Selecting from crystals of space group Cm by formation energy

Among 13 crystals of space group Cm, one with a formation energy of -2.37 eV/atom within 0.09 eV/atom is sought. PBEsol calculations in the unnamed code, one candidate at a time. Each candidate's mean nearest-neighbour distance is already known from earlier calculations:

```
candidate       mean nearest-neighbour distance (Å)
Zr3HfPb8                                     3.0683
YSc2AlN4                                     2.1409
PtTeSe                                       2.5848
Mg5CuO6                                      2.0141
Hg4SeS3                                      2.5549
Ge2BiSb3Te4Se4                               2.7215
TiNb2WS8                                     2.3203
Ge2BiSbTe5                                   2.8515
Zr2Ti3                                       2.8752
Y3AlGa2In2N8                                 2.1846
AlGa2InAsN3                                  1.9805
YScTa2O8                                     1.9659
Mg5CdO6                                      2.0341
```

The search is guided by earlier results for crystals of space group Cm: where the mean nearest-neighbour distance is larger, the formation energy is mostly higher as well.

TiNb2WS8 first. Its formation energy comes out as -0.85 eV/atom. The result is too high, which points to a smaller mean nearest-neighbour distance. The next candidate is therefore YScTa2O8, with a mean nearest-neighbour distance of 1.9659 Å, and it gives -3.19 eV/atom. Linear estimate: mean nearest-neighbour distance of about 2.0901 Å. Closest remaining candidate YSc2AlN4 (2.1409 Å) gives -1.69 eV/atom. The last two results, joined linearly, point to a mean nearest-neighbour distance of about 2.0616 Å. Of those left, Mg5CdO6 is closest (2.0341 Å). Result -2.39 eV/atom. Match found after four runs: this crystal meets -2.37 eV/atom within tolerance.